This entry seeks the strain along [11-20] under uniaxial stress at which C (P6_3/mmc) has a volume per atom of 8.37 Å³. A deviation of 0.02 Å³ is accepted. The runs use rev-vdW-DF2 in VASP 6.6.1. Only the settings -4.5, -3, -1.5 and 0 % are available for runs.

The search starts at 0 %. The value there is 8.70 Å³. It is known that stretching a crystal usually gives it more volume. The value reached so far is too high. The next run therefore uses -3 %. Its result is 8.47 Å³. Drawing a straight line through the last two results gives about -4.3 %. The closest setting available is -4.5 %. It yields 8.36 Å³. This value counts as a match for the target of 8.37 Å³. The search ends here.